We determine the strain along [0001] under uniaxial stress at which MgZnO2 (P3m1) has a volume per atom of 11.876 Å³. The tolerance is 0.004 Å³. Calculations use rigid-ion Morse as implemented in LAMMPS 22 Jul 2025. Calculations are available only at -0.8, 0, +0.8 and +1.6 %.

The first run, at 0 %, gives 11.842 Å³. The result to date is too low. The next step follows from the fact that stretching a crystal usually gives it more volume. Setting +1.6 % gives 11.903 Å³.

Fitting a straight line to the last two points gives roughly +0.89 %. The nearest setting we can use is +0.8 %. It returns 11.873 Å³. The search is complete after three runs, as this result lies within the tolerance.